# Searching crystals that contain boron for a wanted elastic constant C33

Which of these 12 crystals that contain boron has an elastic constant C33 of 402 GPa, within 20 GPa? The elastic constant C33 is calculated with PET-OMat-S in UPET, one candidate at a time. From earlier calculations, the candidates have the following values of formation energy:

| candidate | structure | formation energy (eV/atom) |
|---|---|---|
| AlB4P4N | R3m | -0.56 |
| BSbN2 | R3m | 0.35 |
| GaB5As3P3 | P3m1 | -0.09 |
| Ta2B | CdI2 type | -0.40 |
| GaB2SbN2 | P3m1 | 0.32 |
| In4BAs2P3 | R3m | 0.05 |
| MnCoB2 | I-4m2 | -0.44 |
| CrMoB4 | P-6m2 | -0.41 |
| TaB2 | P6/mmm | -0.64 |
| CuBS2 | R3m | -0.12 |
| InBSbP | R3m | 0.11 |
| BSbP2 | P3m1 | 0.22 |

The choice is guided by earlier results for crystals that contain boron, where the elastic constant C33 is mostly lower when the formation energy is higher. Starting with AlB4P4N, we get 380 GPa. Since that is too low, we pick TaB2, whose formation energy is lower at -0.64 eV/atom. Its result is 407 GPa. That matches the target of 402 GPa, so the search ends here.